The task here is to find the pressure that brings the volume per atom of KLaZrNbO6 (F-43m) to 12.7 Å³, with a tolerance of 0.1 Å³. The answer comes from calculations with PBEsol using Quantum ESPRESSO 7.5. Calculations are available only at the following settings: 0, 2.5, 5 and 10 GPa.

A first run at 2.5 GPa yields 13.2 Å³.

The value so far is too high. Since pressure lowers the volume per atom, the next setting should lie on the side this indicates, so we try 10 GPa. It gives 12.8 Å³. The result lies within the tolerance, so no further runs are needed.